# Films with (100) faces screened by ionisation energy

The aim was to find which of 11 films with (100) faces had an ionisation energy of 6.963 eV, within 0.090 eV. The ionisation energy was calculated for one candidate at a time with PBEsol in SIESTA 5.4.2. The structures used here had first been relaxed with PBE. Before the search, the band gap of each candidate was already known from earlier calculations:

| candidate | crystal structure | film | band gap (eV) |
|---|---|---|---|
| Al2Ga3SbN6(100) | – | 10 Å, Sb at the surface | 2.204 |
| Al5AsP3N(100) | – | 8 Å, N at the surface | 1.215 |
| SrCaTi2O6(100) | I-42m | 8.2 Å | 2.377 |
| In2TeS(100) | Pmn2_1 | 6.4 Å | 0.411 |
| Al2O3(100) | C2/m | 11.6 Å | 4.212 |
| In3SbAs2(100) | Imm2 | 8.9 Å | 0.827 |
| Li3AgBrCl3(100) | I4mm | 7.8 Å | 2.877 |
| ZrO2(100) | Pca2_1 | 10.6 Å | 3.644 |
| SiGeO4(100) | P2_1 | 8.8 Å | 1.190 |
| ZnCd4Te5(100) | Imm2 | 4.6 Å | 2.246 |
| CdPb2As2(100) | Cmc2_1 | 4.5 Å | 0.829 |

For films with (100) faces, earlier results indicated that the ionisation energy is mostly higher where the band gap is larger. This was used to pick candidates. The first calculation, for Li3AgBrCl3(100), gave an ionisation energy of 5.947 eV. This was too low, so a crystal with a larger band gap came next: Al2O3(100), with a band gap of 4.212 eV. It gave 7.070 eV. From the last two results, a straight line pointed to a band gap of about 4.085 eV. The remaining crystal closest to this was ZrO2(100), with 3.644 eV. Its result was 6.992 eV. The search ended here, since this crystal was the one being looked for.